Using RPBE in VASP 6.6.1, I compute the density of one candidate after another among 13 crystals of space group P6/mmm until one is at 20.23 g/cm³ to within 0.40 g/cm³.

The table below gives the mean atomic mass of each candidate, which I already had.

```
candidate,mean atomic mass (u)
C,12
Re,186
ZrB2,38
Zr,91
Cs,133
Pd,106
CeRh3B2,78
K,39
Sr,88
Ru,101
Zn,65
B,11
Rh,103
```

From what I have seen before for crystals of space group P6/mmm, the mean atomic mass and the density tend to rise together. I pick candidates on that basis.

Starting with Zn, I get a density of 6.63 g/cm³.

To bring the value up I chose Re, whose mean atomic mass of 186 u is higher. Its result is 20.17 g/cm³.

This is within tolerance, so the search ends here after two runs.